Calculations with PET-MAD-S 1.6 in UPET 0.3.1, done one candidate at a time, are used to find which of 8 films with (11-20) faces has a surface energy of 0.983 J/m² within 0.090 J/m². Each candidate's mean nearest-neighbour distance, taken from earlier calculations, is shown in the following table.

| candidate | crystal structure | film | mean nearest-neighbour distance (Å) |
|---|---|---|---|
| GaAlN2(11-20) | P3m1 | 4.7 Å | 1.8357 |
| HfTiCN(11-20) | R3m | 7.9 Å | 2.0944 |
| CdHg2Se3(11-20) | P3m1 | 4.3 Å | 2.5814 |
| LiNbO3(11-20) | R3c | 7.7 Å | 1.8677 |
| VGe2Sb(11-20) | R3m | 3.6 Å | 2.4452 |
| Cd2HgSeS2(11-20) | P3m1 | 6.4 Å | 2.5135 |
| VMoN2(11-20) | P-6m2 | 6.9 Å | 2.0200 |
| MgCdSe2(11-20) | R3m | 10.8 Å | 2.5582 |

Earlier results for films with (11-20) faces show that those with a larger mean nearest-neighbour distance mostly have a lower surface energy. This guides the choice among the candidates. A first calculation, for HfTiCN(11-20), yields 3.551 J/m². Too high a value calls for a larger mean nearest-neighbour distance. The candidate CdHg2Se3(11-20), with 2.5814 Å, is calculated next and gives 0.223 J/m². From a linear estimate the target lies near a mean nearest-neighbour distance of 2.4702 Å. Among the candidates left, VGe2Sb(11-20) at 2.4452 Å is closest. It returns 0.753 J/m². No match was found. Judging by the results gathered and the rule used to steer the search, the expected mean nearest-neighbour distance lies between 2.0944 Å and 2.4452 Å, but none of the candidates not yet tried falls within it. Of the crystals computed, VGe2Sb(11-20) came closest, at 0.753 J/m².